At which strain along [100] under uniaxial stress does the volume per atom of Ga (Cmce) reach 19.12 Å³, within 0.01 Å³? This is answered here by calculations with PBEsol in the unnamed plane-wave code. Keep in mind that runs exist only for -1, -0.5, 0, +0.5 and +1 %, so the answer must be one of these settings.

The first run, at 0 %, gives 19.09 Å³.

Because stretching a crystal usually gives it more volume, a result that is too low tells us which side to search on. The next run uses +1 % and gives 19.18 Å³.

A straight line through the last two runs reaches the target at about +0.33 %. The nearest available setting is +0.5 %, which gives 19.13 Å³.

The value is within the tolerance, which completes the search after three runs.